### Crystals that contain oxygen: looking for a suitable band gap

To find a crystal with a band gap of 1.8 eV (within 0.1 eV) among 11 crystals that contain oxygen, I ran G0W0@PBE calculations in ABINIT, one candidate after another. The structures had already been relaxed with PBE+D3(BJ) before any of these calculations. The mean atomic mass of every candidate is already known and is listed below.

| candidate | structure | mean atomic mass (u) |
|---|---|---|
| CaTiCl2O2 | Pmm2 | 31.8 |
| PtO2 | CdI2 type | 75.7 |
| ZnO | rock salt | 40.7 |
| KCuH2O2 | C2 | 22.8 |
| ZnO | zinc blende | 40.7 |
| MgSnO2 | P4mm | 43.8 |
| WMoO4 | P-6m2 | 57.3 |
| CdH2O2 | P3m1 | 29.3 |
| LiLaO2 | P4/mmm | 44.5 |
| AgIO4 | I-42m | 49.8 |
| SnPbO2 | P4mm | 89.5 |

I chose candidates with one trend in mind: in earlier results for crystals that contain oxygen, those with a higher mean atomic mass tend to have a smaller band gap.

1. I started with WMoO4, which came out at 1.0 eV.
2. With the result too low, I turned to MgSnO2, which has a lower mean atomic mass (43.8 u), and obtained 2.5 eV.
3. A straight line through the last two results puts the target at a mean atomic mass of about 50.1 u. Of those left, AgIO4 comes nearest with 49.8 u, and it gave 1.8 eV.

This crystal fits the target, so no further candidates needed checking.